Searching crystals that contain lanthanum for one with a wanted density of states near the Fermi level

Finding which of the 14 crystals that contain lanthanum has a density of states near the Fermi level of 1.51 states/eV per atom, within 0.04 states/eV per atom, meant calculating the candidates one after the other, which I did with PBEsol in VASP.

The following table gives the mean nearest-neighbour distance of all the candidates, as found in earlier calculations.

```
candidate            mean nearest-neighbour distance (Å)
La2In (P6_3/mmc)                                  3.2965
LaMg2 (cubic Laves)                               3.2460
LaBC (I4mm)                                       1.8052
LaGdAu4 (F-43m)                                   2.9754
La3YN (Pm-3m)                                     2.7810
La2CCl (R-3m)                                     2.7385
LaZn2Ni (Cmmm)                                    2.6065
LaAg2 (Imma)                                      2.9103
LaB3C3 (R3m)                                      1.6801
La6InHgC2 (P4/mmm)                                2.7839
LaRuGe3 (I4mm)                                    2.5538
La2CuS4 (I4/mmm)                                  2.5288
LaCo2B2 (I4/mmm)                                  2.1825
LaNiBN (P4/nmm)                                   1.8779
```

The choice was guided by earlier results for crystals that contain lanthanum, where those with a larger mean nearest-neighbour distance mostly also have a higher density of states near the Fermi level.

1. For LaMg2, the first one I calculated, the result was 0.93 states/eV per atom.
2. To bring the value up, the next candidate needed a larger mean nearest-neighbour distance, so I took La2In (3.2965 Å), which gave 1.49 states/eV per atom.

That makes this crystal the one being looked for, and the search stops here.